We have 11 crystals that contain vanadium and want one with a transverse speed of sound of 2.959 km/s, within 0.100 km/s. The transverse speed of sound is calculated for one candidate at a time, with PBE using GPAW.

The table below lists the mean nearest-neighbour distance of each candidate, taken from earlier calculations.

```
candidate	mean nearest-neighbour distance (Å)
TaV2W (Heusler)	2.7073
VGaC2 (P6_3mc)	1.9246
VMoC2 (P4/mmm)	2.1336
VCoSi (half-Heusler)	2.3506
VRu (CsCl type)	2.6042
VAlFe2 (Heusler)	2.4763
TaVAl6 (Cmmm)	2.6898
VWSi2Ge2 (Cmmm)	2.6170
VRuSb (half-Heusler)	2.6141
TiVC2 (P4/mmm)	2.1162
ZrVC2 (P4/mmm)	2.2090
```

The choice is guided by earlier results for crystals that contain vanadium. In these, a larger mean nearest-neighbour distance mostly comes with a lower transverse speed of sound.

First we calculate VRuSb and obtain 2.419 km/s.

As the value falls short of the target, a crystal with a smaller mean nearest-neighbour distance is chosen next. This is VAlFe2, at 2.4763 Å, and the result is 4.527 km/s.

A linear estimate from the two most recent results suggests a mean nearest-neighbour distance of roughly 2.5788 Å. The closest candidate left is VRu, at 2.6042 Å, which yields 2.906 km/s.

Since the result lies within the tolerance of the target, this is the crystal we were searching for.